# Choosing the pressure for a target mean nearest-neighbour distance in Fe3Pt (Cu3Au type)

For Fe3Pt (Cu3Au type), we search for the pressure that gives a mean nearest-neighbour distance of 2.601 Å, with a tolerance of 0.002 Å. The calculations use MEAM in LAMMPS 22 Jul 2025. The settings we are able to run are 0, 3, 6, 9 and 12 GPa, and no others.

Our starting point is 0 GPa, with a result of 2.613 Å. We know that pressure usually brings the atoms closer together. With the current value too high, that points towards 6 GPa, and the run there gives 2.589 Å. A linear estimate from the last two runs points to about 3.0 GPa. We take 3 GPa, the closest available setting, and get 2.600 Å. That is close enough to 2.601 Å, and the search ends after three runs.